The task is to find which of 15 crystals of space group R-3c has a band gap of 0.900 eV, to within 0.200 eV. The band gap is calculated for one candidate at a time with PBE in Quantum ESPRESSO 7.5. Relaxed structures from PBEsol served as the starting point for these calculations. The mean atomic mass of each candidate is already known and is listed below.

```
candidate,mean atomic mass (u)
Y2O3,45.16
TaCuO3,58.50
FeSe3C,60.95
LaWP3,83.13
LiBiO3,52.78
AlGaO3,28.94
LaTiO3,46.95
AlInO3,37.96
MgCO3,16.86
LaWAs3,109.50
GaBO3,25.71
NaSe3N,54.78
Fe2O3,31.94
Ga2O3,37.49
Al2O3,20.39
```

Earlier results for crystals of space group R-3c show that those with a higher mean atomic mass mostly have a smaller band gap. This guides the choice of candidates. We began with GaBO3, which gives 4.253 eV. Being too high, this points towards a higher mean atomic mass. The candidate FeSe3C, with a mean atomic mass of 60.95 u, gives 0.000 eV. The straight line through the two latest results meets the target at a mean atomic mass of about 53.49 u. Among the remaining crystals LiBiO3, with 52.78 u, is closest, and its result is 0.702 eV. That identifies the crystal sought. The search is complete after three runs.